In this protocol the share of Pb replaced by Sb is varied until the electron affinity of PbBr2 (sheet), calculated with HSE06 in the unnamed code, matches 4.212 eV within 0.020 eV. Before these calculations, the crystal structures had been relaxed with PBE. Only the settings 0, 6.25, 11.11 and 25 % are admissible in the runs, which means that the search proceeds over these values alone.

Starting at 0 %, we obtain 4.077 eV. With the first run placed at the outermost setting and its result below the target, every remaining candidate lies on one side. The next step is 6.25 %, and it gives 4.152 eV. A straight line through the last two runs reaches the target at about 11.2 %. The nearest available setting is 11.11 %, and there the calculation gives 4.210 eV. Since this falls inside the tolerance, the search ends, after three runs in total.